### Looking among crystals of space group I-42d that contain arsenic for a given band gap

The question is which of 9 crystals of space group I-42d that contain arsenic has a band gap of 0.45 eV, within 0.05 eV. We calculate the band gap one candidate at a time, with HSE06 in the unnamed code.

The following table lists the volume per atom for each candidate, taken from earlier calculations.

```
candidate  volume per atom (Å³)
GeSnAs2                    25.2
ZnGeAs2                    22.8
CdSiAs2                    24.0
CaSiAs2                    24.2
SiPbAs2                    25.0
CdGeAs2                    25.3
GaAlAs2                    22.9
ZnSnAs2                    25.5
MgGeAs2                    24.7
```

Earlier results for crystals of space group I-42d that contain arsenic show that those with a larger volume per atom mostly have a smaller band gap, and this guides the choice.

For GaAlAs2, the first candidate, the band gap is 2.08 eV.

Too high. The next candidate, CdGeAs2, has a larger volume per atom of 25.3 Å³ and gives 0.45 eV.

That matches the target of 0.45 eV, so this crystal is the one sought.